In this part I wanted to find out which of 9 point defects in crystals that contain sulfur has a change in volume per atom of 0.7 %, within 0.1 %. I calculated the change in volume per atom for one candidate at a time with r2SCAN+D3(BJ)-ATM in the unnamed code. Earlier calculations give the distance to the site's neighbours for every candidate. I list them below.

```
candidate   crystal structure                                            defect  mean distance to neighbours (Å)
Al4Se3S                  P3m1                        Zn-doped, cell of 32 atoms                             2.41
Mo4Se3S5                 P3m1                        As-doped, cell of 36 atoms                             2.53
Cu2ZnSnS4                 I-4                        Be-doped, cell of 32 atoms                             2.14
WMoS4                   P-6m2  25% Sc, −0.5% biaxial strain in the (0001) plane                             2.45
ZrHf3Se3S5                 Cm                         V-doped, cell of 24 atoms                             2.49
ZrHf2S6                 P-3m1                        As-doped, cell of 36 atoms                             2.70
ScS                 rock salt                        In-doped, cell of 54 atoms                             2.73
PdSeS                  Pca2_1                        Sb-doped, cell of 24 atoms                             2.57
PtTeS                   P-3m1                        Bi-doped, cell of 24 atoms                             2.77
```

I chose the next candidate based on earlier results for point defects in crystals that contain sulfur, where a larger distance to the site's neighbours usually comes with a larger change in volume per atom.

1. I began the search with WMoS4 with 25% Sc and obtained -1.0 %.
2. Since the result was below the target, I moved to a larger distance to the site's neighbours and tried As-doped ZrHf2S6 (2.70 Å), which gave -0.3 %.
3. To bring the result up, I went to Bi-doped PtTeS, which has a larger distance to the site's neighbours (2.77 Å). Its result was 0.7 %.

I took this crystal as the answer, having made three runs.